The runs below seek the pressure at which GeSn (zinc blende) has a mean nearest-neighbour distance of 2.641 Å, within 0.003 Å. All of them were carried out with PBEsol in VASP. Calculations in this data set can be run only at 0, 1, 2 and 4 GPa, and no intermediate settings are available.

The initial run is made at 0 GPa and gives 2.647 Å. The result up to here was too high. Given that pressure usually brings the atoms closer together, the appropriate next setting was 2 GPa, and it gave 2.616 Å. The target now lies between the results at 0 GPa and 2 GPa, so the next run is at 1 GPa, between the two, and gives 2.631 Å. Although the target of 2.641 Å lies between the results of 0 GPa and 1 GPa, which are neighbours among the available settings, neither result is within the tolerance, so no setting was found. Of the two, 0 GPa is closer, at 2.647 Å, and a straight line through both results reaches the target near 0.4 GPa.